Finding a crystal with a chosen maximum zone-centre phonon frequency without LO shift among crystals of space group P2_1/m

Among 12 crystals of space group P2_1/m, we look for one with a maximum zone-centre phonon frequency without LO shift of 175.61 cm⁻¹ within 20.00 cm⁻¹, calculating the maximum zone-centre phonon frequency without LO shift with LDA in CP2K for one candidate at a time. Earlier calculations give the volume per atom of each candidate, as the following table lists.

```
candidate,volume per atom (Å³)
SiGe3,21.170
ZnSnO2,14.371
SiGeSn2,26.467
ScSbTe2Se,28.432
MoO3,11.848
SnBiSbTe4,31.842
TiS3,17.235
InSbTe2Se,28.784
SiGe,20.610
SnP2,21.327
ZrTiSi2,15.620
SbAsTe2Se,27.544
```

For crystals of space group P2_1/m, earlier results link a larger volume per atom to a mostly lower maximum zone-centre phonon frequency without LO shift, and the search relies on this link.

The first candidate is SiGe3, and its maximum zone-centre phonon frequency without LO shift comes out as 476.91 cm⁻¹. Since the result is too high, the next candidate has a larger volume per atom. We choose InSbTe2Se (28.784 Å³) and obtain 178.19 cm⁻¹. This crystal is the one the search looks for, so it ends here.